The Fermi velocity of MoN (NiAs type) depends on the shear strain between [11-20] and [1-100]. Using MGGAC in VASP, we search for the setting that brings it to 6.96 ×10⁵ m/s, within 0.01 ×10⁵ m/s. The crystal structures had been relaxed with r2SCAN before these calculations. Only the settings 0, +1.8, +3.6 and +5.4 % can be used in the calculations.

A first calculation is made at 0 %. The result is 7.02 ×10⁵ m/s.

An initial value above the target, obtained at the limit of the range, left settings on only one side to try. Next was +3.6 %: 6.88 ×10⁵ m/s.

The last two runs suggest, by a linear estimate, a setting of about +1.5 %. The closest one available is +1.8 %, and it yields 6.97 ×10⁵ m/s.

This result lies within the tolerance of the target, and the search ends here.